# Looking for a target volume per atom among crystals that contain germanium

This search goes through 12 crystals that contain germanium to find one with a volume per atom of 10.509 Å³, within 0.800 Å³. The volume per atom is calculated for one candidate at a time, using r2SCAN in VASP.

Known mean atomic mass of the candidates:

| candidate | structure | mean atomic mass (u) |
|---|---|---|
| Si2Ge9Sn | Cm | 69.05 |
| WMoSi2Ge2 | Cmmm | 80.20 |
| Ge4Sn4Te7Se | Cm | 108.60 |
| Zr3GeO8 | P4/mmm | 39.52 |
| Au8GePb3 | P-4m2 | 189.17 |
| Ti2SiGe3 | Pc | 56.95 |
| HfGeSn2O8 | I-4m2 | 51.38 |
| Hf2SiGe | Pmc2_1 | 114.42 |
| Ca2LaGeP | P4mm | 64.53 |
| Zn2GeSn2O8 | C2/m | 43.75 |
| NbAlSiGeO8 | I-4m2 | 29.05 |
| SiGe3 | P-4m2 | 61.49 |

Among crystals that contain germanium, a higher mean atomic mass has mostly gone together with a larger volume per atom in earlier results, which helps guide the choice here.

1. We start with Zn2GeSn2O8, which gives 12.422 Å³.
2. Too high, so the next candidate should have a lower mean atomic mass. We take NbAlSiGeO8 (29.05 u) and get 10.138 Å³.

So this crystal matches within the tolerance, and the search stops here.